This page records a search among 10 crystals that contain nickel for a density of 6.0 g/cm³ (tolerance 0.2 g/cm³). Calculations were done one by one with MACE-MPA-0 in MACE. Known mean atomic mass of the candidates:

\begin{tabular}{lr}
\hline
candidate & mean atomic mass (u) \\
\hline
NiRu2 (C2/m) & 86.94 \\
CoNi2Cu (P2/m) & 59.97 \\
TaAlNi2 (Heusler) & 81.33 \\
CoNi3Si8 (P4/mmm) & 38.31 \\
NaNiF3 (Cmcm) & 27.74 \\
Al2NiCu5 (R-3m) & 53.80 \\
Al2Ni3Cu (P4/mmm) & 48.93 \\
Al3Ni2Cu (Cmmm) & 43.65 \\
TiAl2Ni (Heusler) & 40.13 \\
Ni2RuSn (Heusler) & 84.29 \\
\hline
\end{tabular}

The choice follows a trend seen earlier among crystals that contain nickel, where a higher mean atomic mass mostly goes with a higher density.

For Al2NiCu5, the first one I calculated, the density is 7.3 g/cm³. Above the target, so I went to a lower mean atomic mass. TiAl2Ni (40.13 u) gives 4.8 g/cm³. Drawing a straight line through the last two results points to a mean atomic mass near 46.69 u. I ran Al2Ni3Cu, with 48.93 u, and got 6.9 g/cm³. Linear estimate: mean atomic mass of about 45.16 u. Nearest candidate left: Al3Ni2Cu (43.65 u), result 5.9 g/cm³. This crystal is the match, and the search is finished after four runs.